## Tuning the mean nearest-neighbour distance of Zn2Sn2SbAs3 (C2) by share of As replaced by P

Problem: for Zn2Sn2SbAs3 (C2), which share of As replaced by P brings the mean nearest-neighbour distance to 2.449 Å within 0.002 Å? Each trial is an r2SCAN calculation in VASP. The available settings are limited to 0, 33.3, 66.7, 83.3 and 100 %.

A first run at 33.3 % yields 2.471 Å. Too high. A single run does not tell the direction, so we try 66.7 % as well and get 2.460 Å. Still short of the target in the right direction, we move further to 100 %. It yields 2.448 Å. This matches 2.449 Å within the tolerance, which ends the search. Between the runs, an interpolation puts exactly 2.449 Å at about 97.2 %.